**Biaxial strain in the (100) plane as a handle on the density of TiMoN2 (Pmm2)**

The question is at which biaxial strain in the (100) plane the density of TiMoN2 (Pmm2) reaches 7.19 g/cm³, within 0.02 g/cm³. I answered it with PBEsol calculations in VASP. Only -1, 0, +1 and +2 % are available as settings for the runs, so intermediate values can't be checked directly.

First run: 0 %, giving 7.42 g/cm³. As the value is too high and stretching a crystal usually lowers its density, the search shifts to +1 %. That run gave 7.30 g/cm³. The linear estimate from the last two runs is about +1.9 %. I used the nearest available setting, +2 %, and got 7.18 g/cm³. Good enough, as it's inside the tolerance, and the search ends there.